For In2SbAs (P3m1), the share of As replaced by P is sought at which the mean nearest-neighbour distance equals 2.69 Å within a tolerance of 0.01 Å. The calculations use PET-OMAD-S in UPET 0.3.1. At settings other than 0, 25, 50, 75 and 100 %, no runs could be done.

The calculation at 25 % serves as a starting point and gives 2.66 Å. The result falls short of the target, and one run alone does not show which way the setting should change. A second run at 50 % gives 2.64 Å. The direction of the previous step is reversed, and the calculation at 0 % gives 2.69 Å. This lies within the tolerance, and the search ends after three runs.